### Selecting among crystals of space group R3 by transverse speed of sound

Among 15 crystals of space group R3, one with a transverse speed of sound of 3.59 km/s is wanted, to within 0.09 km/s. The transverse speed of sound is obtained for each candidate in turn with SevenNet-0, using SevenNet. Earlier calculations provide the volume per atom of every candidate, as listed in the following table.

```
candidate	volume per atom (Å³)
FeRuBi2O6	13.2
Al2RuBiO6	10.5
MgZn5O6	12.4
Mg2SiGeO6	9.6
Sc2AlInO6	11.4
Zr3Ge3N8	14.0
TaMnMoP3	13.8
GaInSn2O6	13.1
LiTaNbAgO6	12.0
LaLuYAlO6	13.6
MgZrCdGeO6	11.6
Sc2GaInSe6	24.6
ZnSnBi2O6	14.0
CsKGeH6O6	11.5
AlInO3	11.2
```

The choice is guided by earlier results for crystals of space group R3: within that group, those with a larger volume per atom mostly show a lower transverse speed of sound.

Beginning with Sc2AlInO6, the result is 3.91 km/s. Too high, so the search moves to a larger volume per atom. MgZn5O6, at 12.4 Å³, yields 2.85 km/s. A linear estimate from the last two results places the target at a volume per atom of about 11.7 Å³. The nearest remaining candidate is MgZrCdGeO6, at 11.6 Å³, which yields 3.63 km/s. This crystal matches the target within the tolerance and is the one sought.